## Selecting from crystals that contain arsenic by Young's modulus

Among 12 crystals that contain arsenic, we look for one with a Young's modulus of 55 GPa, within 6 GPa. Each candidate is calculated in turn, using PBE in the unnamed code.

The following table collects the mean nearest-neighbour distance of the candidates, as found in earlier calculations.

| candidate | structure | mean nearest-neighbour distance (Å) |
|---|---|---|
| In3Sb2As | P3m1 | 2.77 |
| Al6Sb3As2P | P31m | 2.50 |
| AlGa2In3As3P3 | P31c | 2.50 |
| Al4AsP3 | Amm2 | 2.40 |
| Al5InSbAs3P2 | P1 | 2.46 |
| In5AsP4 | R3m | 2.59 |
| Al2Ga2As3P | Fmm2 | 2.43 |
| Al5GaSb2As4 | Cm | 2.51 |
| Al3In3SbAs2P3 | Pm | 2.50 |
| Ti4Co4SbAs3 | P-43m | 2.45 |
| GaIn2SbAs2 | Imm2 | 2.59 |
| FeAs2 | Pnnm | 2.36 |

In earlier results for crystals that contain arsenic, candidates with a larger mean nearest-neighbour distance have mostly had a lower Young's modulus, which points the search in a useful direction.

We start with AlGa2In3As3P3, whose Young's modulus comes out as 80 GPa. Too high. The next candidate, Al5GaSb2As4, has a larger mean nearest-neighbour distance (2.51 Å) and gives 89 GPa. Contrary to the rule of thumb, Al5GaSb2As4 takes us further from the target. The mean nearest-neighbour distance is clearly not the only factor, and the search goes on. To bring the value down, we pick In5AsP4, whose mean nearest-neighbour distance of 2.59 Å is larger. This yields 76 GPa. The value exceeds the target, so we turn to a crystal with a larger mean nearest-neighbour distance. For In3Sb2As, at 2.77 Å, the result is 51 GPa. This is the crystal we were looking for, and the search ends here.